**Setting the volume per atom of LuScTa2O8 (P2) through the choice of biaxial strain in the (001) plane**

Which biaxial strain in the (001) plane gives LuScTa2O8 (P2) a volume per atom of 11.548 Å³, within 0.020 Å³? Runs with PBEsol in VASP settle it. Runs can be done only at -2.25, -1.5, -0.75 and 0 %.

At 0 %, the first result is 11.892 Å³. So far the result is too high, and stretching a crystal usually gives it more volume. The search therefore moves to -1.5 % and obtains 11.672 Å³. From a straight line through the last two points, the target lies at about -2.35 %. At -2.25 %, the nearest available setting, the run gives 11.555 Å³. The result is close enough to 11.548 Å³, and the search ends here.